### Search over pressure for a set lattice parameter c in CoNiIrSi6 (I4mm)

This entry looks for the pressure at which CoNiIrSi6 (I4mm) has a lattice parameter c of 16.5827 Å, within 0.0100 Å. The runs use PBE in Quantum ESPRESSO. No setting other than 0, 3, 6 and 12 GPa is open for a run.

The search starts at 6 GPa. The result there is 16.6742 Å. A value that is too high calls for a change of setting. It is known that pressure usually shortens the lattice parameters. This points to 12 GPa. With 12 GPa, the value is 16.5844 Å. The search ends here, after two runs. The result is within the tolerance.